**On the strain along [001] under uniaxial stress at which ScHf3Al12 (P4mm) attains a set volume per atom**

For ScHf3Al12 (P4mm), the strain along [001] under uniaxial stress is varied until the volume per atom equals 16.96 Å³ within 0.02 Å³. All runs use PBE in the unnamed plane-wave code. Runs are restricted to the settings -3, -2, -1 and 0 %.

The search begins at 0 %, which gives 17.27 Å³. So far the result is too high. It is known that stretching a crystal usually gives it more volume. The next setting was therefore −2 %, which gave 17.06 Å³. A straight line through the last two runs reaches the target at about −3.0 %. The nearest available setting, −3 %, gives 16.96 Å³. With this, the target of 16.96 Å³ is matched within the tolerance. The search ends here.